For NiPtTe2 (R3m), the biaxial strain in the (0001) plane is to be found at which the density equals 10.27 g/cm³ within 0.01 g/cm³. To this end, a series of calculations is performed in VASP with PBEsol. Runs were possible at -1.6, -0.8, 0, +0.8 and +1.6 % only, and the discussion below is confined to these settings.

The first calculation, at 0 %, gives 10.15 g/cm³.

At -0.8 %, the calculation gives 10.21 g/cm³. This setting was selected because the preceding value was too low and because stretching a crystal usually lowers its density.

A linear estimate based on the last two runs places the target near -1.60 %. The closest setting that can be used is -1.6 %, and there the result is 10.27 g/cm³.

The deviation from the target is within the tolerance. The search is accordingly complete after three runs.